Among 9 crystals of two elements, we search for one whose density is 18.83 g/cm³ within 0.20 g/cm³. The candidates are calculated one by one with PBE, using the unnamed code. The table below lists the mean atomic mass of each candidate, which is already known.

```
candidate	structure	mean atomic mass (u)
Al3Fe	P4_2/mnm	34
TeO4	P4_2/nmc	38
Mg3F2	P-3m1	22
RhIr2	P6_3/mmc	162
Na3F2	P-3m1	21
NaAl2	P-6m2	26
MoSi7	P6/mmm	37
WB12	Fm-3m	24
Cd3O	P-3m1	88
```

To choose among the candidates, we relied on a trend seen in earlier results for crystals of two elements: a higher mean atomic mass mostly comes with a higher density.

The first candidate is Mg3F2, and its density comes out as 1.91 g/cm³.

Too low, so we move to a higher mean atomic mass. The candidate RhIr2 has 162 u and gives 18.74 g/cm³.

Since this crystal meets the target, we stop here.